# Finding the right biaxial strain in the (11-20) plane for a chosen mean nearest-neighbour distance in La2O3 (P-3m1)

At which biaxial strain in the (11-20) plane does the mean nearest-neighbour distance of La2O3 (P-3m1) reach 2.4385 Å, to within 0.0020 Å? Calculations with PET-OMat-S in UPET can answer that. Not every setting is open to calculation. Runs can be carried out at -2, -1, 0, +1 and +2 % only.

The search opens at 0 %, with a result of 2.4425 Å. It is well established that stretching a crystal usually moves its atoms apart. Given that the current value is too high, −1 % is the natural next choice, and it yields 2.4328 Å. Here the search comes up empty. Results for the neighbouring settings −1 % and 0 % enclose the target of 2.4385 Å, but both miss the tolerance. Closest is 0 %, at 2.4425 Å, and a straight line between the two results meets the target near −0.4 %.